**Which biaxial strain in the (001) plane brings ZrPtSi (half-Heusler) to the target maximum zone-centre phonon frequency without LO shift?**

We want the biaxial strain in the (001) plane that brings the maximum zone-centre phonon frequency without LO shift of ZrPtSi (half-Heusler) to 272.02 cm⁻¹, allowing 0.80 cm⁻¹ either way. Calculations with PBE in GPAW settle this. Calculations are only available at the following settings: -1.5, -1, -0.5 and 0 %.

The first run, at 0 %, gives 255.94 cm⁻¹. A first run at the outermost setting gave a value that was too low. The only way to go from there is toward the other end, so we tried -0.5 % next and got 261.14 cm⁻¹. Following a straight line through the last two runs, the target falls at about -1.55 %. So the next run is at -1.5 %, the nearest available setting, giving 271.55 cm⁻¹. We have our answer: -1.5 %, with a result of 271.55 cm⁻¹. That took three runs.

The table below lists every run from this section in the order it was carried out.

```
strain (%)	max. phonon at Γ, no LO shift (cm⁻¹)
0	255.94
-0.5	261.14
-1.5	271.55
```